Question: which of the 12 crystals that contain iron has a Debye temperature of 400.97 K, within 4.00 K? I calculate the Debye temperature with EAM in LAMMPS 22 Jul 2025, one candidate at a time.

I collect the mean nearest-neighbour distance of each candidate from earlier calculations in the table below.

```
candidate     structure  mean nearest-neighbour distance (Å)
FeAg3        Cu3Au type                               2.8283
Fe2Co5Ni3          P3m1                               2.5026
FeCoPt             P3m1                               2.5282
Fe2CoNi2            R3m                               2.5075
FeCoNi9Pt          P3m1                               2.4773
Fe3Co2Ni6Pd          Pm                               2.4879
Fe6CoPt          P4/mmm                               2.4549
FeCoNiPd           P2/m                               2.5825
FeNi2Pd          I4/mmm                               2.5788
Fe3Ni5               Pm                               2.5004
FeNi2             P-6m2                               2.4995
Fe3Pd5               Pm                               2.6166
```

For crystals that contain iron, earlier results suggest that the Debye temperature is mostly lower where the mean nearest-neighbour distance is larger. I pick candidates on that basis. Run 1 is Fe6CoPt, giving 418.56 K. That is above the target. I move to a larger mean nearest-neighbour distance and take Fe3Co2Ni6Pd (2.4879 Å), which gives 373.71 K. Linear estimate: a mean nearest-neighbour distance of about 2.4678 Å. Among the remaining crystals FeCoNi9Pt comes closest at 2.4773 Å. It gives 400.93 K. This is the crystal sought. Search finished after three runs.